The task is to find, among 9 films that contain cadmium, a crystal with an ionisation energy of 6.666 eV within 0.040 eV. We calculate one candidate after another with HSE06@PBE, using GPAW. The calculations use crystal structures that we relax beforehand with PBEsol. The following table shows the band gap of the candidates, which earlier calculations provide.

| candidate | crystal structure | film | band gap (eV) |
|---|---|---|---|
| SrCdSbF(100) | P4/nmm | 4.4 Å | 0.89 |
| Zn2CdSeS2(100) | Imm2 | 3.9 Å | 3.34 |
| CdZnS2(11-20) | – | 8 Å, S at the surface | 3.21 |
| Na2CdSnS4(001) | I-42m | 16.4 Å | 1.51 |
| ZnCdSeS(11-20) | P3m1 | 6.0 Å | 3.00 |
| MgCd2Se3(100) | I-4m2 | 4.3 Å | 2.99 |
| Na2CdCl4(010) | Pbam | 5.9 Å | 5.34 |
| Zn2CdSe3(10-10) | P6_3mc | 10.6 Å | 2.25 |
| ZnCdTeS(110) | – | 9 Å, S at the surface | 1.80 |

Earlier results for films that contain cadmium show that those with a larger band gap mostly have a higher ionisation energy. I use this to guide the choice.

1. Our first calculation treats SrCdSbF(100) and gives an ionisation energy of 3.892 eV.
2. Because the result is too low, we move to a larger band gap and choose CdZnS2(11-20) (3.21 eV). Its result is 6.869 eV.
3. A straight line through the last two results places the target at a band gap of about 3.05 eV. Of the remaining candidates, ZnCdSeS(11-20) comes closest (3.00 eV), and it gives 6.548 eV.

The search toward the target of 6.666 eV ends without a match. Based on the results and the rule I follow, the band gap should lie between 3.00 eV and 3.21 eV, but none of the candidates I have not yet tried falls there. The closest value belongs to ZnCdSeS(11-20): 6.548 eV.